For Hf2Ti3N5 (R-3m), the aim was to find the biaxial strain in the (0001) plane at which the mean nearest-neighbour distance reaches 2.188 Å, to within 0.002 Å. The calculations were made with PBE in VASP. Only the settings -1, 0, +1 and +2 % can be run, and no values in between.

I began at 0 %, which gave 2.176 Å.

With the result too low, I relied on the fact that stretching a crystal usually moves its atoms apart. That points towards +1 %, which gave 2.187 Å. As this is within the tolerance, no further runs were needed. The search took two runs in total.